**Pressure as a control on the mean nearest-neighbour distance of TaAlGe2O6 (Fm-3m)**

The task is to find the pressure at which the mean nearest-neighbour distance of TaAlGe2O6 (Fm-3m) reaches 2.009 Å, within 0.001 Å, using LDA calculations in VASP 6.6.1. Only the settings 0, 2.5, 5 and 7.5 GPa were available for the runs.

A first run is made at 0 GPa and gives 2.027 Å.

The value so far is too high. Since pressure usually brings the atoms closer together, the next setting is 5 GPa, which gives 2.009 Å. That result lies close enough to 2.009 Å, so no further run is needed.